**Finding the biaxial strain in the (100) plane that gives ZrPtS4 (P2/m) the wanted mean nearest-neighbour distance**

I searched for the biaxial strain in the (100) plane that gave ZrPtS4 (P2/m) a mean nearest-neighbour distance of 2.447 Å within 0.001 Å, calculating each setting with PBE+D3(BJ) in GPAW. I was limited to runs at -3, -2, -1 and 0 %, so no intermediate settings were tried.

Starting at 0 %, I got 2.451 Å. Since stretching a crystal usually moves its atoms apart and the current value was too high, the next run went to -2 %. That run gave 2.444 Å. Drawing a straight line through the last two results put the target at roughly -1.1 %, so I ran the closest available setting, -1 %. It gave 2.447 Å. That matched the target of 2.447 Å within the tolerance, so I stopped.